We look for a crystal among 8 crystals that contain phosphorus whose band gap is 0.4 eV, to within 0.1 eV. Each candidate is calculated in turn, using PBEsol+SOC in GPAW. The geometries used here come from an earlier relaxation with PBE.

Below, the candidates are listed with their known mean atomic mass.

| candidate | mean atomic mass (u) |
|---|---|
| In4As3P (Amm2) | 89.38 |
| Nb4AsP3 (C2) | 67.43 |
| Al2GaInP4 (P-42m) | 45.30 |
| Ga2AsP (R3m) | 61.34 |
| AlGa3As2P2 (Cm) | 55.99 |
| In2SbP (R-3m) | 95.59 |
| Al2GaInP4 (P-4m2) | 45.30 |
| BaNi2P2 (I4/mmm) | 63.33 |

Earlier results for crystals that contain phosphorus show that those with a higher mean atomic mass mostly have a smaller band gap. This trend guides the choice of candidates.

1. The search begins with AlGa3As2P2, which gives a band gap of 0.9 eV.
2. This is too high. A crystal with a higher mean atomic mass is next: Nb4AsP3, with 67.43 u. It gives 0.0 eV.
3. The target is estimated at a mean atomic mass of about 62.35 u by a straight line through the last two points, and BaNi2P2, with 63.33 u, is the closest remaining choice. It gives 0.0 eV.
4. This is too low. A crystal with a lower mean atomic mass is next: Ga2AsP, with 61.34 u. It gives 0.6 eV.

After four runs, the screening stops without a suitable crystal. The wanted mean atomic mass should lie between 61.34 u and 63.33 u, given the results and the rule that guided the search. No candidate left to try falls inside this window. The nearest value came from Ga2AsP, with 0.6 eV.